Which of the crystals that contain sodium has the required band gap?

Which of 13 crystals that contain sodium has a band gap of 6.344 eV, to within 0.300 eV? The band gap is calculated with r2SCAN in GPAW 26.7.0, one candidate at a time.

The following table lists the mean nearest-neighbour distance of the candidates, as found in earlier calculations.

| candidate | structure | mean nearest-neighbour distance (Å) |
|---|---|---|
| NaSbF6 | R-3 | 1.94 |
| Na2TeO3 | Pma2 | 2.01 |
| NaTiO3 | P4mm | 1.96 |
| Na2Li2TeSe | R3m | 2.83 |
| Na3ScCl4F2 | I4/mmm | 2.35 |
| Na3Au | Fm-3m | 3.14 |
| Na4HgP2 | R-3m | 2.69 |
| NaCuCl2 | R-3m | 2.62 |
| NaTaO3 | R-3 | 2.01 |
| Na2HgSe2 | I4/mmm | 2.67 |
| Na2GeS3 | Cmc2_1 | 2.40 |
| K2NaAlH6 | Fm-3m | 2.03 |
| Rb2NaYF6 | Fm-3m | 2.36 |

In earlier results for crystals that contain sodium, those with a larger mean nearest-neighbour distance have mostly had a smaller band gap, so we choose candidates with this in mind.

We begin with NaTaO3, and its band gap is found to be 5.224 eV. The target has not been reached, and so the next choice is NaSbF6, with a smaller mean nearest-neighbour distance (1.94 Å). This gives 6.453 eV. That matches the target of 6.344 eV, so this crystal is the one sought.